The search covers 14 crystals that contain sodium and seeks a maximum zone-centre phonon frequency without LO shift of 628.06 cm⁻¹, within 20.00 cm⁻¹. Each step is one PET-MAD-S 1.6 calculation in UPET 0.3.1. For all candidates, the mean atomic mass is already available:

```
candidate            mean atomic mass (u)
Na2CuBr3 (P-3m1)                       58
Na2InBr2Cl (P3m1)                      59
Na5LiSe6 (P-62m)                       50
Na2AlInCl6 (P4/mmm)                    40
Na2ScInF6 (Fm-3m)                      32
Na2NiO2 (Immm)                         27
Na7Pt4Sb (R3)                          89
Na2NCl (P-6m2)                         24
K3Na2Br5 (I4/mmm)                      56
BaNa4S2Cl2 (P4/mmm)                    40
NaCuBr2 (P4/mmm)                       62
NaSr2SiCl (P4mm)                       52
Na3ICl2 (P-3m1)                        44
NaYAu5Ir5 (Cmm2)                      171
```

Guide: among crystals that contain sodium, earlier results link a higher mean atomic mass with a lower maximum zone-centre phonon frequency without LO shift in most cases.

The search starts with NaSr2SiCl, which gives 258.53 cm⁻¹. The result is below the target. A lower mean atomic mass is needed, so Na2NCl (24 u) comes next and gives 1432.23 cm⁻¹. The last two results give a linear estimate of about 43 u for the mean atomic mass. Among the rest, Na3ICl2 (44 u) is nearest. It gives 214.06 cm⁻¹. The value falls short of the target, so the choice moves to a lower mean atomic mass. Na2NiO2 (27 u) gives 621.10 cm⁻¹. This is the crystal sought, and the search stops here after four runs.